### Transverse speed of sound as a selection criterion for crystals of three elements

A transverse speed of sound of 3.594 km/s, within 0.100 km/s, is the target of this search among 16 crystals of three elements. For each candidate, the transverse speed of sound is obtained from a separate PBEsol calculation in the unnamed plane-wave code.

Known values of the mean atomic mass for the candidates are collected in the table below.

\begin{tabular}{lr}
\hline
candidate & mean atomic mass (u) \\
\hline
Ta3NbC4 (Cmmm) & 85.47 \\
K2Na3I5 (I4/mmm) & 78.17 \\
NbV5Ni2 (P-4m2) & 58.13 \\
NiCuRu2 (P3m1) & 81.09 \\
Lu4S5O (C2) & 87.62 \\
CrWSi4 (C2/m) & 58.03 \\
Sc4AlN5 (C2/m) & 27.68 \\
Zr3Ge3N8 (R-3m) & 43.12 \\
LaGa3Rh (I4mm) & 90.20 \\
Mg6SeS5 (P-62m) & 32.09 \\
PtRhIr2 (P4mm) & 170.61 \\
CaPbO3 (R-3) & 59.05 \\
Zr5TiO6 (P-6) & 50.00 \\
YAgSi (P-62m) & 74.95 \\
GaFeCo2 (Heusler) & 60.86 \\
VFeRu2 (Heusler) & 77.23 \\
\hline
\end{tabular}

Earlier results for crystals of three elements show that those with a higher mean atomic mass mostly have a lower transverse speed of sound. This is used to guide the choice of candidates.

For YAgSi, the first candidate, the calculated transverse speed of sound is 3.087 km/s.

The last result falls short of the target. A candidate with a lower mean atomic mass is therefore calculated: CaPbO3 (59.05 u), which yields 2.595 km/s.

The calculation of CaPbO3 does not follow the rule of thumb, as the result moved away from the target. Other factors besides the mean atomic mass are thus involved, and the search continues. A lower mean atomic mass is sought in the next candidate because the last result lies below the target. This leads to Mg6SeS5, with 32.09 u, which gives 3.835 km/s.

A linear estimate from the last two results places the target near a mean atomic mass of 37.33 u. The closest remaining candidate is Zr3Ge3N8, at 43.12 u, which yields 3.537 km/s.

This is within the tolerance around the target of 3.594 km/s, so this crystal is the one sought. The search is ended after four runs.